# Candidates for a target band gap among crystals that contain magnesium

This section searches 15 crystals that contain magnesium for one with a band gap of 6.12 eV to within 0.20 eV, calculating the band gap of each candidate in turn with PBE in VASP.

Values of the formation energy from earlier calculations are given for each candidate in the table below.

\begin{tabular}{lrr}
\hline
candidate & structure & formation energy (eV/atom) \\
\hline
Mg2CdSe3 & P-3m1 & -0.97 \\
MgCd2 & cubic Laves & 0.00 \\
MgPb4Se2S3 & Cm & -0.68 \\
MgSnS2 & P4/mmm & -0.80 \\
MgZn4SnO6 & Cm & -1.52 \\
Mg2ZnCdSe4 & Pm & -0.95 \\
Mg4Te3S & P-4m2 & -0.98 \\
MgSc6HfO12 & C2 & -3.30 \\
Mg2SiGeO6 & Cm & -2.30 \\
MgHfO3 & Cmcm & -3.07 \\
MgAg2Au & Heusler & -0.23 \\
Mg3Zn3Hg2Se4S4 & P1 & -0.80 \\
Sr2CaMgF8 & I4/mmm & -3.74 \\
Li6MgO4 & P6\_3mc & -1.89 \\
MgZn3Cd2Hg2Se8 & Cm & -0.61 \\
\hline
\end{tabular}

The selection uses a trend seen in earlier results for crystals that contain magnesium: a higher formation energy mostly comes with a smaller band gap.

Run 1: MgSc6HfO12, band gap 3.89 eV. Too low. Moving to a lower formation energy, Sr2CaMgF8 (−3.74 eV/atom) is calculated next and gives 6.15 eV. This crystal satisfies the tolerance for the target value 6.12 eV, which ends the search after two runs.